## Choosing a crystal with a set band gap from a group of crystals of 5 elements

This search looked for a crystal among 10 crystals of 5 elements with a band gap of 1.366 eV, within 0.100 eV. The band gap was computed one candidate at a time, with PBEsol in GPAW 26.7.0. For the geometry, structures that had previously been relaxed with r2SCAN were used.

For all candidates, the mean atomic mass was already available, as shown in the table.

| candidate | mean atomic mass (u) |
|---|---|
| Cu2Ag4AsPSe8 (C2) | 81.01 |
| HfSiGe2Sn4O16 (Fmmm) | 45.11 |
| ZnCd3TeSe2S (Cm) | 90.03 |
| Al4GaInAs2P4 (C2) | 47.18 |
| K2Na2H4SeS3 (Cm) | 25.28 |
| CdAg2SnTe2Se2 (Aem2) | 107.50 |
| CdHg3TeSeS2 (Amm2) | 123.11 |
| NaLaHfTiO6 (F-43m) | 48.43 |
| AlGaIn4As3P3 (Cm) | 72.81 |
| NaLaHfPbO6 (F-43m) | 64.36 |

The choice was guided by earlier results for crystals of 5 elements, in which a higher mean atomic mass was mostly found together with a smaller band gap. The search began with Cu2Ag4AsPSe8. Its band gap came out as 0.000 eV. This was too low, so a crystal with a lower mean atomic mass was chosen next: HfSiGe2Sn4O16, whose mean atomic mass was 45.11 u. It gave 1.392 eV. The result was within the tolerance, so this crystal was the one looked for.